### Finding the share of Br replaced by Cl that gives CsRbSnBr6 (F-43m) the wanted band gap

This page tracks a search: what share of Br replaced by Cl brings the band gap of CsRbSnBr6 (F-43m) to 1.386 eV, to within 0.060 eV? The calculations use PBE in GPAW 26.7.0. We can run the calculations only at 0, 33.3, 66.7, 83.3 and 100 %.

The first run, at 33.3 %, gives 1.569 eV. This is too high, and one run does not show which way to go, so we try 83.3 % next. It gives 2.229 eV.

That step takes us away from the target, so we go the other way, to 0 %, and obtain 1.398 eV. That is close enough to the target of 1.386 eV, and the search ends.

All runs from this page appear in the following table in the order in which they were made.

```
share replaced (%)	band gap (eV)
33.3	1.569
83.3	2.229
0	1.398
```